Target volume per atom for Nb2W3C2N3 (P-6m2): scan of biaxial strain in the (0001) plane

Sought: the biaxial strain in the (0001) plane at which Nb2W3C2N3 (P-6m2) has a volume per atom of 10.572 Å³, within 0.030 Å³. Calculations with MACE-MPA-0 in MACE. Only the settings -2, -1, 0, +1 and +2 % are available for runs.

The first run, at 0 %, gives 10.441 Å³. +1 % comes next, because the value is too low and stretching a crystal usually gives it more volume. It yields 10.583 Å³. That matches 10.572 Å³ within tolerance, and the search stops here, after two runs.